Which of 11 crystals of space group C2 has an effective hole mass of 4.27 mₑ, within 0.10 mₑ, is determined by calculating the effective hole mass of one candidate at a time with PBE in Quantum ESPRESSO. For each candidate, the band gap from earlier calculations is given in the following table.

| candidate | band gap (eV) |
|---|---|
| SrCaZr2Nb4O16 | 3.2 |
| Sc4AlInN6 | 1.1 |
| LaLuTa2O8 | 4.0 |
| ZrSi2O6 | 5.2 |
| Au2BiAsO8 | 1.1 |
| Al2B3P5 | 1.0 |
| Y2TaNbO8 | 3.7 |
| ScGaSi2O7 | 4.0 |
| Y2Sc4AlGa3In2N12 | 1.8 |
| YScTa2O8 | 3.8 |
| Al4N3F3 | 2.9 |

Within crystals of space group C2, earlier results associate a larger band gap mostly with a larger effective hole mass, which guides the choice.

The first candidate is Al2B3P5, with a calculated effective hole mass of 0.32 mₑ.

The result is too low. The next candidate therefore has a larger band gap: ZrSi2O6, at 5.2 eV, which gives 4.18 mₑ.

This lies within the tolerance, which identifies this crystal as the one sought.